Among 9 crystals that contain antimony, one with a band gap of 2.706 eV, within 0.050 eV, is wanted. Calculations with mBJ in VASP treat one candidate at a time. A separate relaxation with r2SCAN supplied the crystal structures.

For each candidate, the mean atomic mass is known in advance, as listed below.

| candidate | structure | mean atomic mass (u) |
|---|---|---|
| AlGa2In3Sb6 | P31m | 103.45 |
| InSb | wurtzite | 118.29 |
| AlGa2SbAs2 | Imm2 | 73.01 |
| Ge2Sb2Te3S2 | Cm | 92.86 |
| In4SbP3 | P-43m | 84.25 |
| Al6Sb3As2P | Pm | 59.00 |
| Li2BiSbTe4 | Pmma | 106.88 |
| Al2Ga2Sb3As | R3m | 79.20 |
| TaSbO5 | Cmcm | 54.67 |

Among crystals that contain antimony, a higher mean atomic mass has in earlier results mostly gone together with a smaller band gap. The search draws on this tendency.

A first calculation for Li2BiSbTe4 gives a band gap of 0.000 eV.

The next candidate, TaSbO5, has a lower mean atomic mass of 54.67 u, since the last result was too low. It gives 2.690 eV.

The result falls within the tolerance around the target. This crystal is therefore the one looked for, found after two runs.